This entry tracks the search for the strain along [100] under uniaxial stress that brings the volume per atom of Ta3MoSe8 (Imm2) to 21.92 Å³, within 0.01 Å³, using r2SCAN+D3(BJ) calculations in VASP. The available runs cover -1, -0.5, 0, +0.5 and +1 %, and nothing in between or beyond.

The first run, at 0 %, gives 21.79 Å³. The value so far is too low. Since stretching a crystal usually gives it more volume, the next setting to try is +0.5 %, which gives 21.86 Å³. From the last two runs, a linear estimate gives roughly +0.93 %. The next run is at +1 %, the nearest available, and gives 21.92 Å³. That counts as a match for the target, and the search ends here after three runs.